**Search among crystals of space group Cm by minimum direct gap**

Using GPAW and PBE, the minimum direct gap of 13 crystals of space group Cm is calculated one candidate at a time until a value of 1.7 eV within 0.1 eV is found. Listed below is the volume per atom of every candidate, as known from earlier calculations.

| candidate | volume per atom (Å³) |
|---|---|
| MgZn2Cd3O6 | 14.35 |
| Si3Sn2C5 | 12.63 |
| Al4InAs2P3 | 22.87 |
| AlGa7As8 | 23.93 |
| Ga5BAs6 | 22.02 |
| AlGa3O6 | 10.85 |
| Ge2SnTe2Se | 28.04 |
| KScHg2F8 | 22.01 |
| ZnCd3Se4 | 27.98 |
| LiPSe2 | 20.87 |
| Na3Tl2Ag3Se4 | 27.99 |
| In2GeSnO7 | 14.31 |
| Cd3Te2S | 32.29 |

Earlier results for crystals of space group Cm show that those with a larger volume per atom mostly have a smaller minimum direct gap. For crystals of space group Cm, this is used to guide the choice. The minimum direct gap of AlGa3O6, taken first, comes out as 2.2 eV. A larger volume per atom is sought because the last value is too high. The candidate MgZn2Cd3O6 (14.35 Å³) is taken and gives 0.4 eV. A straight line through the last two results puts the target at a volume per atom of about 11.82 Å³. Of the remaining candidates, Si3Sn2C5 comes nearest (12.63 Å³) and gives 1.7 eV. For Si3Sn2C5, the 1.7 eV obtained lies within the tolerance, so Si3Sn2C5 is taken as the answer.